We searched for the strain along [001] under uniaxial stress that gave PbTe (rock salt) a volume per atom of 34.31 Å³, within 0.07 Å³. The calculations used r2SCAN in VASP 6.6.1. Runs were possible only at -2.4, -1.2, 0, +1.2 and +2.4 %.

The first run was at 0 %. It gave 34.71 Å³. So far the result was too high. It is known that stretching a crystal usually gives it more volume. That pointed to -2.4 % as the next setting. The run gave 33.97 Å³. From the last two runs, a straight line gave about -1.3 %. We took -1.2 %, the closest available. It gave 34.34 Å³. That met the tolerance. The search was over after three runs.